## Finding the biaxial strain in the (0001) plane for a target density in KLiNb2O6 (R3m)

The workflow varies the biaxial strain in the (0001) plane for KLiNb2O6 (R3m). It stops when the calculated density is within 0.01 g/cm³ of 3.53 g/cm³. All runs use SCAN in VASP. Only the settings -1.6, -0.8, 0 and +0.8 % are available for runs.

A first calculation is made at 0 %. It returns 3.57 g/cm³.
The value so far is too high. Since stretching a crystal usually lowers its density, the next setting is taken from the side this points to. That setting is +0.8 %. It gives 3.53 g/cm³.
The result matches the target of 3.53 g/cm³ within the tolerance. No further runs are needed.